The question addressed here is what share of Te replaced by Se gives ZnCd3Te4 (Amm2) a lattice parameter b of 8.731 Å, allowing a deviation of 0.040 Å. It is answered by calculations with r2SCAN in GPAW. Only the following settings can be computed: 0, 25, 50, 75 and 100 %.

At 100 %, the initial calculation yields 8.502 Å.

The value from the first run, taken at an end of the range, was too low. Since the search cannot go further in that direction, it proceeds to 50 %, where the value is 8.845 Å.

According to a straight line through the last two values, the target should be met at roughly 67 %. The run at 75 %, the nearest setting available, gives 8.622 Å.

Between the adjacent settings 50 % and 75 %, the results bracket the target of 8.731 Å, yet both lie outside the tolerance. The best available choice is therefore 75 %, which gives 8.622 Å. By linear interpolation, the target corresponds to about 63 %.